Determination of the strain along [110] under uniaxial stress at which Ba2IClF2 (P4mm) attains a specified minimum direct gap

For Ba2IClF2 (P4mm), the strain along [110] under uniaxial stress is to be found at which the minimum direct gap equals 4.475 eV within 0.004 eV. Runs are made with PBE in FLEUR. Prior to these calculations, all structures were relaxed using PBEsol. Runs are limited to the following settings: -1, -0.5, 0, +0.5 and +1 %.

The first run, at 0 %, gives 4.458 eV. The value is below the target, and the direction of change is not yet known, so −1 % is tried next. It gives 4.413 eV. A straight line through the last two runs reaches the target at about +0.38 %. The nearest available setting, +0.5 %, gives 4.476 eV. The target of 4.475 eV is thus reached within the tolerance, and the search ends here.